Which of the crystals of space group I2_12_12_1 has the wanted band gap?

Which of 15 crystals of space group I2_12_12_1 has a band gap of 2.047 eV, to within 0.100 eV? We calculate the band gap for one candidate at a time, using r2SCAN in the unnamed plane-wave code.

From earlier calculations we have the volume per atom for each candidate. These values are shown below.

\begin{tabular}{lr}
\hline
candidate & volume per atom (Å³) \\
\hline
LaHfNO2 & 13.9 \\
ZnSnAsP & 23.9 \\
ZnGeSbP & 23.9 \\
PNO & 12.4 \\
ZnSiAsP & 20.1 \\
SiGe2SnC4 & 12.4 \\
AlAuSeS & 22.4 \\
LiGaSeS & 21.6 \\
SbNO & 20.0 \\
CdGeAsP & 23.8 \\
AlGaAsP & 21.6 \\
ZnHg2Te3 & 29.7 \\
MgPbAsP & 27.8 \\
GaInAsP & 24.1 \\
Zn2CdSe3 & 22.2 \\
\hline
\end{tabular}

For crystals of space group I2_12_12_1, earlier results indicate that volume per atom and band gap mostly run against each other. A larger volume per atom tends to mean a smaller value of band gap, and we let this steer the search.

The search opens with AlAuSeS, whose band gap is 1.292 eV. The value lies below the target, so the next candidate should have a smaller volume per atom. We take SbNO, with 20.0 Å³, and obtain 1.594 eV. That falls short, so we pick a candidate with a smaller volume per atom, namely LaHfNO2 (13.9 Å³), which yields 2.867 eV. We now check whether any candidate remains worth computing. The results collected so far, interpreted through the rule that guided the search, indicate that the wanted crystal has a volume per atom between 13.9 Å³ and 20.0 Å³. Among the untried candidates there is none with a volume per atom in that range, so the search for 2.047 eV ends here after three runs. The closest value we reached was 1.594 eV, belonging to SbNO.